The volume per atom at which the pressure of TaN (rock salt) attains −8.5 GPa, within 2.0 GPa, was located by means of LDA calculations in VASP 6.6.1. Runs are available at 6.576, 9.042, 9.658, 9.803, 9.932, 10.231, 10.273, 10.28, 10.381, 10.472, 10.774, 11.062, 11.063, 11.173 and 11.462 Å³ and at no other settings.

The first run was performed at 9.932 Å³ and gave 14.8 GPa.

The next setting, 10.472 Å³, was selected on physical grounds: the value so far was too high, and a smaller volume means a higher pressure. This run gave −4.9 GPa.

The value moved towards the target without reaching it. A further calculation at 11.062 Å³ returned −22.0 GPa.

Since the target falls between the values obtained at 10.472 Å³ and 11.062 Å³, we chose 10.774 Å³, which lies between them, and obtained −14.3 GPa.

No setting met the tolerance. The target of −8.5 GPa lies between the results for 10.472 Å³ and 10.774 Å³, which are neighbouring settings, but neither result is close enough. The nearer of the two is 10.472 Å³, with −4.9 GPa, and linear interpolation between them places the target at about 10.588 Å³.